We look for an effective hole mass of 0.58 mₑ, within 0.09 mₑ, among 14 crystals of four elements. Each candidate gets its own PBEsol calculation in VASP 6.6.1.

For each candidate, the minimum direct gap is known from earlier calculations. The table shows these values.

| candidate | minimum direct gap (eV) |
|---|---|
| ZrGe2SnO8 (P2/m) | 1.25 |
| ZrHfSnO6 (P3m1) | 3.06 |
| Si2GeSnO8 (P3) | 3.43 |
| ZnCd3Se2S2 (R3m) | 0.53 |
| MgCd4Te2Se3 (R3m) | 0.31 |
| AlCd2CuTe4 (I-42m) | 0.80 |
| Mg2AlGa3O8 (R-3m) | 3.48 |
| Zn3PbTe2Se2 (Pm) | 1.09 |
| AlGaInP3 (Imm2) | 1.42 |
| VAgSeO5 (Pbcm) | 0.42 |
| CaHf2PbO6 (Pmm2) | 3.25 |
| Y6ScInN8 (P2/m) | 0.40 |
| Sc3AlGa2N6 (C2/m) | 1.19 |
| Zn2AlInO5 (P6_3/mmc) | 1.61 |

For crystals of four elements, minimum direct gap and effective hole mass mostly rise together in earlier results. A larger minimum direct gap thus points to a larger effective hole mass. This rule is limited to crystals of four elements.

The first candidate is CaHf2PbO6. Its effective hole mass comes out at 1.02 mₑ. Above target. We move to a smaller minimum direct gap and calculate ZrHfSnO6, at 3.06 eV. This gives 0.97 mₑ. Since the result is too high, the next choice is Zn2AlInO5, with a smaller minimum direct gap of 1.61 eV. The calculation gives 1.28 mₑ. With Zn2AlInO5, the value went the wrong way. The minimum direct gap alone does not decide the outcome. We go on. Since the result is too high, the next choice is AlCd2CuTe4, with a smaller minimum direct gap of 0.80 eV. The calculation gives 0.18 mₑ. Drawing a straight line through the last two points gives a minimum direct gap near 1.09 eV. Zn3PbTe2Se2, at 1.09 eV, is the nearest remaining choice. It yields 0.48 mₑ. A linear estimate from the last two results points to a minimum direct gap of about 1.19 eV. The closest candidate left is Sc3AlGa2N6, with 1.19 eV. Its result is 0.54 mₑ. The result matches the target within the tolerance. The search ends with this crystal after six runs.